I have 9 crystals of space group Imm2 to choose from and want one with an effective electron mass of 0.550 mₑ, within 0.040 mₑ. The effective electron mass is calculated with PBE in GPAW 26.7.0, candidate by candidate. The following table lists the band gap for every candidate, as known from earlier calculations.

```
candidate   band gap (eV)
Si7Ge3               0.52
Hf3Si3N8             1.36
BaHfAl2O6            3.85
ScPb2BiO6            1.53
Si4SnC5              0.93
SrHfAl2O6            4.03
Al2GaAs3             1.19
Ge3SnSe2S2           0.47
CaHfAl2O6            4.18
```

Earlier results on crystals of space group Imm2 link a larger band gap to a larger effective electron mass in most cases, and I rely on that when picking candidates.

The first candidate is Al2GaAs3. Its effective electron mass comes out as 0.076 mₑ. Too low, so the next candidate should have a larger band gap. I pick ScPb2BiO6, with 1.53 eV, which gives 0.665 mₑ. From the last two results, a straight line suggests a band gap near 1.46 eV. I take Hf3Si3N8, the nearest of those left at 1.36 eV, and obtain 0.462 mₑ. If the results so far and the search rule are right, the wanted crystal has a band gap between 1.36 eV and 1.53 eV. I find no untried candidate in that range, so I end the search here. The closest I got was Hf3Si3N8, at 0.462 mₑ, against a target of 0.550 mₑ.